The task is to find the share of Ni replaced by Al at which BaNiO2 (Cmcm) has a lattice parameter a of 5.7346 Å, to within 0.0030 Å. I use r2SCAN in the unnamed code for the runs. Runs are possible at 0, 6.25, 12.5 and 25 %, and at no settings outside this list.

Starting at 6.25 %, I get 5.7285 Å. Since the result is too low and one point does not show the direction, I add a run at 25 %. It yields 5.7933 Å.

The results at 6.25 % and 25 % bracket the target. A run at 12.5 %, in between, gives 5.7456 Å. Neither 6.25 % nor 12.5 % is close enough, although the target of 5.7346 Å lies between their results and no setting sits between them. The better of the two is 6.25 % at 5.7285 Å. Drawing a straight line between the two results, I estimate about 8.5 %.

The following table gives the complete sequence of runs, in the order I ran them.

```
share replaced (%)   a (Å)
6.25                5.7285
25                  5.7933
12.5                5.7456
```